For Al2CoIr (Heusler), the strain along [111] under uniaxial stress is varied until the density is within 0.008 g/cm³ of 10.070 g/cm³. All runs use PBEsol in VASP. The permitted settings are -1, 0, +1 and +2 %. No other values can be requested.

Run 1: -1 %, result 10.232 g/cm³. Value so far: too high. Physically, stretching a crystal usually lowers its density. The search therefore moves to +1 %, with the result 10.126 g/cm³. Fitting a straight line to the last two results puts the target near +2.1 %. The run at +2 %, the closest available setting, gives 10.075 g/cm³. That lies within the tolerance, so no further runs are made.